The band gap of 10 crystals of four elements is to be calculated with PBE in GPAW 26.7.0, one candidate at a time, until one meets 3.369 eV within 0.100 eV. All structures had previously been relaxed with PBEsol, a different method from the one used for the properties. Each candidate's mean atomic mass, already known, appears in the table below.

```
candidate     structure  mean atomic mass (u)
CdHgTeSe           P3m1                129.89
Sc2Al3In3O12         R3                 35.37
Sn2Pb2Se3S       I4/mmm                115.10
Hf2TiPb3O9         P3m1                 78.03
Zr2TaVSi4          Pmm2                 65.83
TiAl8Cu2Rh         P422                 41.14
Ti2TlSbO6          Amm2                 51.79
LaCoPtSi2         I-4m2                 89.82
Al3SbAsP           P3m1                 51.43
MgScGaO4            R3m                 29.00
```

Since earlier results for crystals of four elements show a higher mean atomic mass mostly accompanying a smaller band gap, the search among them relied on this tendency.

We begin with Sn2Pb2Se3S, which gives 0.000 eV. The value falls short of the target, so the next candidate has a lower mean atomic mass. This is Sc2Al3In3O12, with 35.37 u, and it gives 3.183 eV. A linear estimate from the last two results places the target near a mean atomic mass of 30.71 u, so we take MgScGaO4, the closest remaining candidate at 29.00 u, which yields 3.333 eV. The search thus ends with this crystal as the one that was sought.